**Picking one of the crystals of three elements by its elastic constant C11**

The task: among 10 crystals of three elements, find one whose elastic constant C11 is 361.4 GPa, within 10.0 GPa. We run PET-OMat-S in UPET for one crystal at a time. First, the volume per atom of every candidate. Earlier calculations give these values:

| candidate | volume per atom (Å³) |
|---|---|
| In4As3P (P3m1) | 28.9 |
| TiPt2Mo5 (P-4m2) | 15.7 |
| GaIn3N4 (P-43m) | 14.9 |
| TaVRh2 (P4/mmm) | 14.8 |
| NbMnSb2 (P-3m1) | 21.0 |
| NaLaCu10 (P6/mmm) | 15.2 |
| HgRu2Si (P4/mmm) | 15.1 |
| CoNi9Pt2 (P4/mmm) | 11.7 |
| Al5Sb3As2 (R3m) | 27.5 |
| SrAg2Se2 (P-3m1) | 25.3 |

Earlier results for crystals of three elements show that those with a larger volume per atom mostly have a lower elastic constant C11. We use this to guide the choice.

1. We start with NbMnSb2. The result is 119.5 GPa.
2. Too low. The next candidate should have a smaller volume per atom. We choose TaVRh2, whose volume per atom is 14.8 Å³, and get 365.2 GPa.

It meets the target within the tolerance. We have found our crystal.